The density of PbSe (rock salt) is to be brought to 7.29 g/cm³, within 0.06 g/cm³, by choosing the share of Pb replaced by Cd. HSE06 calculations in the unnamed plane-wave code are used. Calculations are available only at 0, 25, 50, 75 and 100 %.

A first calculation at 0 % yields 8.09 g/cm³.

A result that is too high at an extreme setting leaves settings on one side only. The search therefore continued with 50 %. This run gave 7.54 g/cm³.

A linear estimate from the last two runs puts the target near 73 %. The closest setting is 75 %, which gives 7.26 g/cm³.

This is close enough to the target. The search took three runs in all.